For TaTlCu2S4 (Ama2), the biaxial strain in the (001) plane that gives a band gap of 1.597 eV, within 0.020 eV, is sought with PBEsol calculations in SIESTA. The search is limited to runs at -2.4, -1.2, 0, +1.2 and +2.4 %.

The first run, at 0 %, gives 1.491 eV. The value falls short of the target, and the right direction is not yet clear. At +1.2 %, the result is 1.587 eV. This is within tolerance of the target, 1.597 eV, and the search ends after two runs.